One at a time, 9 crystals of two elements are calculated with AM05 in Quantum ESPRESSO 7.5 until one shows a minimum direct gap of 3.98 eV, within 0.10 eV. Before these calculations, the structures were relaxed with another method, HSE06. For every candidate the mean atomic mass is already known, as listed below.

| candidate | mean atomic mass (u) |
|---|---|
| Nb2O5 (C2/m) | 38.0 |
| HfS2 (Pca2_1) | 80.9 |
| MgTe (R3m) | 76.0 |
| ZnTe (R3m) | 96.5 |
| ZrO2 (Pca2_1) | 41.1 |
| GeTe (R3m) | 100.1 |
| CdTe (R3m) | 120.0 |
| HfSe2 (Pca2_1) | 112.1 |
| HfO2 (Pca2_1) | 70.2 |

Since earlier results for crystals of two elements show a higher mean atomic mass mostly going with a smaller minimum direct gap, the candidates are chosen accordingly.

The search starts with CdTe, which gives 0.66 eV. That is too low, so a crystal with a lower mean atomic mass comes next: ZrO2, whose mean atomic mass is 41.1 u. It gives 4.00 eV. Since this is within the tolerance of the target value, this crystal is the one that was looked for, found after two runs.